At which biaxial strain in the (001) plane does the mean nearest-neighbour distance of KNbO3 (cubic perovskite) reach 2.170 Å, within 0.001 Å? Calculations with PET-OMAD-S in UPET are used to answer this. Calculations are available at 0, +0.75, +1.5 and +2.25 % and at no other settings.

We begin at 0 %, where the calculation yields 2.159 Å. The value so far is too low. Since stretching a crystal usually moves its atoms apart, the next setting is +1.5 %, which gives 2.170 Å. This lies within the tolerance of the target, and the search ends after two runs.